**TiSi2O6 (C2): strain along [010] under uniaxial stress required for a target transverse strain**

The question is at which strain along [010] under uniaxial stress the transverse strain of TiSi2O6 (C2) reaches -0.027 %, within 0.008 %. Calculations with rigid-ion Morse in LAMMPS 22 Jul 2025 answer it. Runs could be performed at -2, -1, +1 and +2 % and at no other settings.

At +2 %, the first run yields -0.053 %. Since a crystal that is stretched in one direction usually shrinks across it and the present value is too low, +1 % is the natural next setting. It yields -0.029 %. The result meets the target of -0.027 % within the tolerance, so the search stops here.